Calculations with PBEsol in VASP are used to find out at which pressure the lattice parameter a of Mg2ZnCdO4 (R-3m) equals 3.014 Å, to within 0.004 Å. No run can be made at settings other than 0, 5, 10 and 15 GPa.

The starting point is 0 GPa, and the result there is 3.072 Å. So far the value is too high. It is known that pressure usually shortens the lattice parameters, and this points to 10 GPa as the next setting. The run there returns 3.015 Å. This result is within the tolerance, so the search ends here.